Using SevenNet-l3i5 in SevenNet 0.13.0, calculate the Young's modulus of 12 crystals of space group I4/mmm that contain nickel one by one until one comes to 251.1 GPa within 8.0 GPa.

Table of formation energies for the candidates, taken from earlier calculations:

```
candidate   formation energy (eV/atom)
Co2NiCu                         0.0496
Fe2Ni                          −0.0077
FeCo2Ni                        −0.0568
Co2NiAg                         0.3114
Ni2IrSi6                       −0.4249
Al4CoNiRu2                     −0.6705
Ni3Os                           0.1040
Ni2RuSi6                       −0.4090
Fe2CoNi                        −0.0804
Al4CoNi2Pt                     −0.7153
Ni4Ir5                          0.0267
AlNi7                          −0.2153
```

Within crystals of space group I4/mmm that contain nickel, earlier results suggest that a higher formation energy mostly means a higher Young's modulus. Candidates picked with that in mind.

For Ni3Os, taken first, the calculated Young's modulus is 277.9 GPa. Since the last result is too high, tried FeCo2Ni (a lower formation energy, −0.0568 eV/atom) and got 247.7 GPa. This crystal meets the target of 251.1 GPa. Search ended after two runs.